Finding the biaxial strain in the (110) plane that gives Al2CdS4 (I-4) a chosen mean nearest-neighbour distance

We want to know at which biaxial strain in the (110) plane the mean nearest-neighbour distance of Al2CdS4 (I-4) comes to 2.2905 Å, allowing a deviation of 0.0010 Å. Calculations with PET-MAD-S 1.6+D3(BJ) in UPET 0.3.1 give the answer. Calculations are available at -1, 0, +1 and +2 % and at no other settings.

The first run, at 0 %, gives 2.2941 Å.

At this point the value is too high. It is known that stretching a crystal usually moves its atoms apart, so the search moves to -1 %. The result there is 2.2883 Å.

Neither -1 % nor 0 % gives a result within the tolerance, although 2.2905 Å lies between their results and no setting exists between them. Of the two, -1 % is closer, with 2.2883 Å. If we draw a straight line between the two results, it meets the target at about -0.6 %.